Among 12 crystals of space group I4/mmm that contain gold, the aim is to find a crystal with a density of 14.535 g/cm³, within 0.500 g/cm³. The calculations use PBEsol in VASP and treat one candidate at a time. The mean atomic mass of each candidate is already known and is listed below.

```
candidate   mean atomic mass (u)
Cs2AgAuBr6                   105
Au2Sn                        171
Ce2AuO4                       77
Cs2AuF4                       77
Cu3Au                         97
Mn2Au                        102
CuAu2                        152
NiAuSn                       125
Zr2Au                        126
AuPt2                        196
LiAu8                        176
InCuAu2                      143
```

The search is guided by earlier results for crystals of space group I4/mmm that contain gold, in which those with a higher mean atomic mass mostly also have a higher density.

The first candidate is LiAu8, and its density comes out as 17.694 g/cm³. The result is too high. Turning to a lower mean atomic mass, the next candidate is CuAu2 (152 u), which gives 16.723 g/cm³. According to a straight line through the last two results, a mean atomic mass of about 98 u should meet the target. The closest of the remaining crystals is Cu3Au, with 97 u, which gives 12.533 g/cm³. The last two results, joined by a straight line, point to a mean atomic mass of about 123 u. Running NiAuSn (125 u), the nearest remaining, gives 12.219 g/cm³. The result for NiAuSn moved away from the target, against the rule of thumb, so the mean atomic mass is not all that counts. The search continues. With the value too low, a candidate with a higher mean atomic mass follows. InCuAu2, whose mean atomic mass is 143 u, gives 14.329 g/cm³. The search ends here, as this crystal is the one that was looked for.